Task: among 10 crystals of space group Pn-3m, find one with a bulk modulus of 126.57 GPa, within 4.00 GPa. Each candidate is calculated in turn with PET-OMAD-S in UPET 0.3.1.

We already have the volume per atom of each candidate from earlier calculations. They are listed below.

```
candidate,volume per atom (Å³)
Na2Se,40.4
Cu2O,12.6
Mg3Bi2,31.0
KNa3O2,16.3
Ca3MgGe2,28.2
Na2O,20.8
NaLi3Te2,25.2
Al3GaAu2,18.2
Ga3CdPt2,18.4
Cd3Sb2,30.0
```

The rule for crystals of space group Pn-3m is simple. A larger volume per atom mostly comes with a lower bulk modulus. So volume per atom guides the search.

Start with KNa3O2. The result is 42.91 GPa.

Below the target. The next candidate, Cu2O, has a smaller volume per atom of 12.6 Å³. It gives 124.49 GPa.

This crystal matches the target. The search ends.